## Screening crystals of space group C2 that contain carbon for a given density

Which of 9 crystals of space group C2 that contain carbon has a density of 7.95 g/cm³, within 0.30 g/cm³? Candidates are calculated one at a time with PBEsol in the unnamed code.

The following table gives the known mean atomic mass of every candidate.

```json
[
  {"candidate": "Li4GeCO6", "mean atomic mass (u)": 17},
  {"candidate": "Ti3MoSi2C6", "mean atomic mass (u)": 31},
  {"candidate": "Nb6SiC2O3", "mean atomic mass (u)": 55},
  {"candidate": "K4TiCO6", "mean atomic mass (u)": 26},
  {"candidate": "Fe5NiC2", "mean atomic mass (u)": 45},
  {"candidate": "Ni5PdC2", "mean atomic mass (u)": 53},
  {"candidate": "NiPd5C2", "mean atomic mass (u)": 77},
  {"candidate": "SiC3O8", "mean atomic mass (u)": 16},
  {"candidate": "Pd5PtC2", "mean atomic mass (u)": 94}
]
```

For crystals of space group C2 that contain carbon, earlier results indicate that the density is mostly higher when the mean atomic mass is higher. This rule guided the next choice. Starting with Ti3MoSi2C6, the calculated density is 4.25 g/cm³. Because the result is too low, Ni5PdC2 is calculated next, as its mean atomic mass of 53 u is higher. It gives 8.73 g/cm³. From the last two results, a linear estimate gives roughly 49 u for the mean atomic mass. The candidate left that comes nearest is Fe5NiC2 (45 u). It gives 7.86 g/cm³. This is the crystal being searched for, and the search ends after three runs.